**Setting the minimum direct gap of BeTe (zinc blende) by means of the biaxial strain in the plane normal to [001]**

I searched for the biaxial strain in the plane normal to [001] at which the calculated minimum direct gap of BeTe (zinc blende) equals 3.93 eV within 0.01 eV. All runs used r2SCAN in the unnamed plane-wave code. I could run the calculations only at the following settings: -3, -2.5, -2, -1.5, -1, -0.5 and 0 %.

The first run, at 0 %, gave 4.04 eV.

At the extreme setting used first, the result came out too high. This left settings on one side only, and the following run, at -0.5 %, gave 4.01 eV.

From a straight line through the previous two runs, I estimated about -1.83 %. The nearest setting available was -2 %, where the value came out as 3.93 eV.

This falls within the tolerance, and the search was complete.